## Screening of crystals that contain strontium by formation energy

This section looks for a formation energy of -1.100 eV/atom, to within 0.090 eV/atom, among 15 crystals that contain strontium. The formation energy of each candidate is computed separately with vdW-DF-C09 in SIESTA 5.4.2.

For each candidate, the volume per atom from earlier calculations is given in the table.

```
candidate,structure,volume per atom (Å³)
SrCaZnWO6,Pc,12.056
Sr2PbO4,I4/mmm,16.472
SrLi4Pb3N4,I-42m,17.459
Sr4Cl7F,P-43m,26.411
SrIrO3,cubic perovskite,12.285
SrSnO3,cubic perovskite,13.740
Sr4Ca4GeSn3,Pm,32.736
SrGaSn,P6_3/mmc,27.817
SrZrTe6,Amm2,29.843
SrTiSnPbO6,P4/mmm,12.923
SrZr2SnO6,P4/mmm,14.171
Sr2MgWSe6,I4/m,24.957
Sr2NbPbO6,P4/mmm,14.770
Sr3VO4,Pm-3m,15.194
SrFeO3,cubic perovskite,10.931
```

Since earlier results for crystals that contain strontium mostly pair a larger volume per atom with a higher formation energy, the candidates are chosen accordingly. A first calculation for SrFeO3 gives -2.482 eV/atom. This lies below the target. With its larger volume per atom of 24.957 Å³, Sr2MgWSe6 is calculated next and gives -1.107 eV/atom. The crystal matches the target value -1.100 eV/atom within the tolerance, which ends the search.